The question for Pt (fcc) is at which share of Pt replaced by Pd its lattice parameter a reaches 3.951 Å, within 0.001 Å. We are answering it with PBE calculations in Quantum ESPRESSO. Only 0, 25, 50, 75 and 100 % are open to us as settings for the runs.

We started at 100 % and got 3.944 Å.

A value that is too low from the very end of the range narrows things down to one side. Our next run therefore used 50 %, and it returned 3.951 Å.

With that inside the tolerance, we can stop. The search used two runs altogether.